Using PET-OMat-S in UPET 0.3.1, we looked for the share of P replaced by As at which the mean nearest-neighbour distance of B2PN (P3m1) equals 1.6986 Å to within 0.0020 Å. The calculations can only be carried out at 0, 33.3, 66.7 and 100 %, so the answer has to come from among these settings.

A first run at 33.3 % comes out at 1.7107 Å.
Since the value is too high and one point alone gives no direction, we try 100 % next, which yields 1.7340 Å.
That moved away from the target, so we turn around and try 0 %, which yields 1.6989 Å.
This lies within the tolerance of the target, so the search ends here, after three runs.